## The in-plane stress of W2MoO9 (Cmmm) as a function of biaxial strain in the (100) plane

To establish the biaxial strain in the (100) plane that gives W2MoO9 (Cmmm) an in-plane stress of −8.414 GPa, within 1.000 GPa, a series of PBEsol calculations is run in Quantum ESPRESSO. Calculations are available only at -3, -1.5, +1.5 and +3 %.

At +3 %, the starting point, the calculation gives 12.928 GPa. Because more stretching needs more tensile stress, a value that is too high points to −1.5 % as the next setting. This run gives −7.871 GPa. The value is thus close enough to the target of −8.414 GPa, and the search concludes.